The question is which of 9 films with (11-20) faces has an electron affinity of 2.815 eV, within 0.050 eV. The electron affinity is calculated for one candidate at a time with PBEsol in Quantum ESPRESSO. Earlier calculations provide the band gap for every candidate. These values are given in the following table.

| candidate | crystal structure | film | band gap (eV) |
|---|---|---|---|
| Al2CO(11-20) | P-6m2 | 5.2 Å | 1.79 |
| Al2GaInN4(11-20) | P3m1 | 6.5 Å | 1.41 |
| AlGa3InP5(11-20) | R3m | 7.8 Å | 1.20 |
| Ge4SnTe4Se(11-20) | R3m | 4.2 Å | 0.53 |
| Al5As4P(11-20) | R3m | 4.0 Å | 1.91 |
| Al2CS(11-20) | P3m1 | 5.2 Å | 0.79 |
| LaYS3(11-20) | P3m1 | 4.5 Å | 2.11 |
| ScZnAlO4(11-20) | R3m | 8.0 Å | 3.07 |
| In2PN(11-20) | R3m | 7.6 Å | 0.60 |

Earlier results for films with (11-20) faces show that those with a larger band gap mostly have a smaller electron affinity. This guides the choice of candidates.

1. Beginning with In2PN(11-20), the calculation yields an electron affinity of 4.571 eV.
2. As the value is too high, a candidate with a larger band gap is selected, namely ScZnAlO4(11-20), with 3.07 eV. Its result is 2.834 eV.

This crystal is therefore the one sought, and the search ends here.